Problem: from 10 crystals of space group C222 that contain antimony, find a crystal with a mean nearest-neighbour distance of 2.96 Å (tolerance 0.02 Å). The mean nearest-neighbour distance is computed with MACE-MPA-0 in MACE for one candidate at a time. The search is guided by the mean atomic mass, which is known for all candidates:

| candidate | mean atomic mass (u) |
|---|---|
| CuSn8Sb | 113.50 |
| AuSn8Sb | 126.84 |
| B6SbAsP4 | 32.12 |
| AuPdSn4Sb4 | 126.53 |
| AgSn8Sb | 117.93 |
| Al4Ga2SbAs4P | 58.32 |
| ScGe2Sb3Se8 | 84.80 |
| GaGe2Sb3Se8 | 86.57 |
| Ge2BiSb3S8 | 69.71 |
| AuPdBi4Sb4 | 162.63 |

Among crystals of space group C222 that contain antimony, earlier results show a common trend: the higher the mean atomic mass, the larger the mean nearest-neighbour distance, in most cases. This trend directs the search.

For Al4Ga2SbAs4P, chosen first, the result is 2.46 Å. The result is below the target. The next candidate should have a higher mean atomic mass, and AuPdSn4Sb4 (mean atomic mass 126.53 u) gives 2.86 Å. Since the value falls short of the target, we turn to a crystal with a higher mean atomic mass, AuSn8Sb (126.84 u). Its result is 2.95 Å. This matches the target of 2.96 Å within the tolerance. The crystal sought has been found.